**SiGe (wurtzite): determination of the thickness of a hydrogen-capped film with (10-10) faces that yields a specified band gap**

The target is a band gap of 1.726 eV ± 0.020 eV for SiGe (wurtzite). The thickness of a hydrogen-capped film with (10-10) faces is varied, and each setting is evaluated with HSE06@PBE in GPAW. All structures were relaxed beforehand with PBEsol, and these geometries were kept for the present calculations. No settings other than 6.8, 10.2, 13.6 and 16.9 Å are accessible in the calculations.

An initial calculation at 16.9 Å resulted in 1.259 eV.
The first run was made at the extreme end of the available settings, and its result was too low. Only settings on one side therefore remain, and 13.6 Å was taken next. It gave 1.337 eV.
Since the target was approached but not reached, the setting was taken further to 10.2 Å, where 1.469 eV was obtained.
The last step went in the right direction but not far enough, so the next run was made further on, at 6.8 Å. It gave 1.713 eV.
The required value of 1.726 eV is reproduced within the tolerance. No further settings were tried.